Using Quantum ESPRESSO with r2SCAN, I searched for the pressure at which the minimum direct gap of ZnS (wurtzite) comes to 3.017 eV, within 0.020 eV. All structures come from an earlier relaxation with PBEsol. The settings we could run are 0, 2.5, 5 and 7.5 GPa. Nothing in between was computed.

Starting at 0 GPa gives 2.807 eV. The value from the first run is too low, and that run used the end setting of the range. So the only settings worth trying are on the opposite side. With 5 GPa the result is 3.065 eV. Since the target falls between 0 GPa and 5 GPa, I tried 2.5 GPa in between and got 2.943 eV. This search ends without a match. The target, 3.017 eV, falls between the results for the neighbouring settings 2.5 GPa and 5 GPa, and neither is close enough. 5 GPa comes nearest, with 3.065 eV. A linear estimate puts the target at roughly 4.0 GPa.